## Matching a wanted mean nearest-neighbour distance within crystals of four elements

We have 10 crystals of four elements and want one whose mean nearest-neighbour distance is 2.6647 Å, give or take 0.0300 Å. The mean nearest-neighbour distance is calculated with vdW-DF-C09 in SIESTA 5.4.2, one candidate at a time.

The mean atomic mass is already known for every candidate and is listed below.

\begin{tabular}{lr}
\hline
candidate & mean atomic mass (u) \\
\hline
Ba2SnPbO6 (P4/mmm) & 70 \\
Sr2HfTiO6 (Fm-3m) & 50 \\
ZnCu2WO4 (P4/mmm) & 55 \\
Al4CoNi2Rh (Pmmm) & 48 \\
InSbTeSe2 (R3m) & 104 \\
Sr2HfTiO6 (C2/m) & 50 \\
GaIn3Sb2As2 (R3m) & 101 \\
CdPbTeSe (P-6m2) & 132 \\
CdMoSiO6 (P312) & 37 \\
NiPd3Ru2Si3 (Pm) & 74 \\
\hline
\end{tabular}

Earlier results for crystals of four elements show that those with a higher mean atomic mass mostly have a larger mean nearest-neighbour distance. We use this to guide the choice.

First up is ZnCu2WO4, with a mean nearest-neighbour distance of 2.0561 Å.

To bring the value up to the target, we chose a crystal with a higher mean atomic mass, namely InSbTeSe2 at 104 u. The result is 2.8739 Å.

A linear estimate from the last two results points to a mean atomic mass near 91 u. The nearest remaining candidate is GaIn3Sb2As2 (101 u), which gives 2.6644 Å.

This crystal meets the target of 2.6647 Å, which completes the search.